I looked for the pressure at which Zn3CdTe2Se2 (Pm) has a lattice parameter c of 8.483 Å, within 0.003 Å. The runs used r2SCAN in VASP. We can only run it at 0, 0.5, 1 and 1.5 GPa.

I started at 0 GPa. That gave 8.551 Å. So far the value is too high. Since pressure usually shortens the lattice parameters, the next setting should be 1 GPa. It gives 8.504 Å. From the last two runs, a linear estimate gives roughly 1.45 GPa. So I ran 1.5 GPa, the nearest setting. That gave 8.482 Å. This lies within the tolerance of the target. The search took three runs.